The aim is to find the strain along [100] under uniaxial stress at which CoNi2PdGe4 (Pm) has a uniaxial stress of 1.592 GPa, within 0.100 GPa. Each run is a PBEsol calculation in VASP 6.6.1. The available settings are -1.5, -0.75, +0.75 and +1.5 %, and runs at any other setting are not possible.

The search begins at +0.75 %, which gives 0.719 GPa. The current value is too low. Since more stretching needs more tensile stress, the next run uses +1.5 %, which gives 1.523 GPa. That meets the target of 1.592 GPa. Search complete.